### Finding the biaxial strain in the (110) plane that gives AlN (zinc blende) a chosen density

We want to know at which biaxial strain in the (110) plane the density of AlN (zinc blende) comes to 3.220 g/cm³, allowing a deviation of 0.005 g/cm³. Calculations with MEAM in LAMMPS 22 Jul 2025 give the answer. The runs can only be made at the following settings: -1.6, -0.8, 0, +0.8 and +1.6 %.

The first run, at -1.6 %, gives 3.312 g/cm³. To correct a value that is too high, we use the fact that stretching a crystal usually lowers its density. This leads to -0.8 %, and the run gives 3.297 g/cm³. The direction is right and the step too small. The next run, at 0 %, gives 3.273 g/cm³. Following a straight line through the last two points, the target should lie near +1.77 %. So the next run is at +1.6 %, the closest setting, and gives 3.220 g/cm³. Since this is close enough to 3.220 g/cm³, the search is complete.